# Searching crystals that contain phosphorus for a target shear modulus

Question: which of 10 crystals that contain phosphorus has a shear modulus of 17.92 GPa, within 1.00 GPa? The shear modulus is calculated one candidate at a time with PET-OMat-S in UPET. Earlier calculations give the mean nearest-neighbour distance of each candidate:

```
candidate	mean nearest-neighbour distance (Å)
BaFe2AsP (I4mm)	2.4621
K2Na2PCl (Pmn2_1)	3.0059
Al2SbP (Pmm2)	2.4783
Ca3Ag3Sb2P (P-6)	2.8733
TaNbMo2P4 (Imm2)	2.4886
Li2AuP (P6_3/mmc)	2.5183
MgSiAsP (I2_12_12_1)	2.3746
Al3As2P (C222_1)	2.4231
In5AsP4 (R3m)	2.5881
InP (WC type)	2.8149
```

In earlier results for crystals that contain phosphorus, mean nearest-neighbour distance and shear modulus mostly move in opposite directions: a larger mean nearest-neighbour distance goes with a lower shear modulus. The next candidate is chosen on that basis. Run 1, BaFe2AsP: 44.25 GPa. Too high. Li2AuP, whose mean nearest-neighbour distance is 2.5183 Å, is larger in mean nearest-neighbour distance and gives 30.60 GPa. Linear estimate: target near mean nearest-neighbour distance 2.5705 Å. In5AsP4, at 2.5881 Å, is closest among those left and gives 29.87 GPa. To bring the value down, InP is chosen for its larger mean nearest-neighbour distance (2.8149 Å). Result: 18.36 GPa. The result is close enough to 17.92 GPa, and the search ends with this crystal.